Out of 14 crystals of space group R-3c that contain oxygen, the goal is one with a band gap of 6.09 eV, within 0.30 eV. Candidates are calculated one after another with HSE06 in the unnamed code. Before these calculations, the structures had been relaxed with a different method, PBE. The table below gives the known mean atomic mass of each candidate.

| candidate | mean atomic mass (u) |
|---|---|
| Co2O3 | 33.17 |
| Ga2O3 | 37.49 |
| LaGaO3 | 51.33 |
| LaMnO3 | 48.37 |
| ScBO3 | 20.75 |
| AlBO3 | 17.16 |
| Rh2O3 | 50.76 |
| ScMnO3 | 29.58 |
| Al2O3 | 20.39 |
| GaBO3 | 25.71 |
| Sc2O3 | 27.58 |
| In2O3 | 55.53 |
| Gd2O3 | 72.50 |
| NbCuO3 | 40.89 |

What helps in picking candidates is that, for crystals of space group R-3c that contain oxygen, earlier results mostly pair a higher mean atomic mass with a smaller band gap.

1. I started with AlBO3, which gives 7.83 eV.
2. To bring the value down, the next candidate needs a higher mean atomic mass. That is Sc2O3, with 27.58 u, which gives 5.99 eV.

So this crystal is the one, found after two runs.